At which strain along [0001] under uniaxial stress does the density of Ga3AlN4 (P3m1) come to 5.50 g/cm³, within 0.01 g/cm³? We find out with PET-MAD-S 1.6 in UPET. The runs exist for -1.6, -0.8, 0, +0.8 and +1.6 %, and for no other settings.

The first run, at 0 %, gives 5.45 g/cm³.

Physics points the way here: stretching a crystal usually lowers its density. With the value too low, we pick -1.6 %. The result is 5.50 g/cm³. This meets the target of 5.50 g/cm³. The search ends.